How I found the strain along [0001] under uniaxial stress for a chosen transverse strain in Li2TiWO6 (R3)

To find the strain along [0001] under uniaxial stress that brings the transverse strain of Li2TiWO6 (R3) to 0.3 % (within 0.1 %), I ran a series of PBE calculations in VASP 6.6.1. My runs are limited to -2.4, -1.2, +1.2 and +2.4 %, with nothing in between.

First I tried +2.4 %. That gives −0.5 %. The result so far is too low, and a crystal that is stretched in one direction usually shrinks across it. That points to +1.2 %, and the run there gave −0.3 %. A linear estimate from the last two runs gives roughly −2.4 %, so the next run was at −2.4 %, the closest I can do, with 0.6 %. Fitting a straight line to the last two points puts the target near −1.2 %, so I ran the closest available setting, −1.2 %, and got 0.3 %. This is close enough to 0.3 %, so no further runs were needed.

To sum up, here is each run in the sequence I carried them out:

```json
[
  {"strain (%)": 2.4, "transverse strain (%)": -0.5},
  {"strain (%)": 1.2, "transverse strain (%)": -0.3},
  {"strain (%)": -2.4, "transverse strain (%)": 0.6},
  {"strain (%)": -1.2, "transverse strain (%)": 0.3}
]
```